Which pressure gives AsCl3 (R-3) a mean nearest-neighbour distance of 2.3155 Å? We accept any result within 0.0040 Å. To find out, we run vdW-DF calculations in SIESTA. Only the following settings can be chosen for a run: 0, 1.5, 3 and 6 GPa.

We begin at 0 GPa. The first run gives 2.3075 Å. A result that is too low at the outermost setting leaves only one direction open. The subsequent run therefore used 3 GPa, for which the value was 2.3323 Å. Draw a straight line through the last two runs. It reaches the target at about 1.0 GPa. The nearest available setting is 1.5 GPa, which gives 2.3180 Å. We have hit the target within the tolerance. The search is over.